Runs with HSE06 in VASP are made on 13 crystals of three elements, one candidate at a time, to find one with a minimum direct gap of 5.499 eV to within 0.200 eV. The crystal structures had been relaxed beforehand with LDA. Known values of mean atomic mass for all candidates:

| candidate | structure | mean atomic mass (u) |
|---|---|---|
| ScAl3N4 | P-43m | 22.7 |
| Cd2TeSe | P3m1 | 107.8 |
| GaCuO2 | P6_3/mmc | 41.3 |
| GaAl3N4 | P-43m | 25.8 |
| HfSnO4 | Cmmm | 60.2 |
| Si2SnO6 | C222 | 30.1 |
| CdPbTe2 | P3m1 | 143.7 |
| Al2CO | P-6m2 | 20.5 |
| Na2SeO | P6_3mc | 35.2 |
| Al3InSb4 | P-4m2 | 85.4 |
| Si4GeSn5 | Imm2 | 77.9 |
| BaTiO3 | R3m | 46.6 |
| Zn2TeSe | P3m1 | 84.3 |

The choice is steered by earlier results for crystals of three elements, in which mean atomic mass and minimum direct gap mostly move in opposite directions, a higher mean atomic mass going with a smaller minimum direct gap.

1. First up is CdPbTe2, which gives 1.971 eV.
2. Since that is too low, HfSnO4 is run next for its lower mean atomic mass (60.2 u). It gives 4.288 eV.
3. The value falls short, so we pick Si2SnO6, with a lower mean atomic mass of 30.1 u. Result: 5.363 eV.

That is the one. Three runs in all.